Among 12 crystals that contain aluminium, which one has an effective hole mass close to 0.8 mₑ? We accept anything within 0.1 mₑ. Each run is an r2SCAN calculation in VASP. The structures were relaxed beforehand. That was done with PBE.

First, the known values. Earlier calculations give each candidate's minimum direct gap, as listed here.

| candidate | structure | minimum direct gap (eV) |
|---|---|---|
| AlInAs2 | R3m | 0.8 |
| SrLi3AlTe4 | P-43m | 1.9 |
| AlGaS3 | R32 | 2.0 |
| BaHfAl2O6 | Imm2 | 4.4 |
| YAl2InN4 | P3m1 | 1.8 |
| Al4P3N | P-43m | 1.0 |
| Hf2VAlO8 | I-4 | 2.0 |
| Al4SbAs3 | P-43m | 1.1 |
| Y3Al3In2N8 | Cm | 1.9 |
| BaZrAl2O6 | R32 | 3.6 |
| Sc2AlN3 | C2/m | 1.4 |
| ScAlN2 | P-4m2 | 3.4 |

We can lean on earlier results for crystals that contain aluminium. In those, the effective hole mass is mostly larger where the minimum direct gap is larger. So we pick candidates with that in mind.

We start with Al4SbAs3. The result is 0.2 mₑ. Too low. We move to SrLi3AlTe4, whose minimum direct gap is larger at 1.9 eV. That gives 0.8 mₑ. That is close enough to the target. This crystal is the one, and it took two runs to find.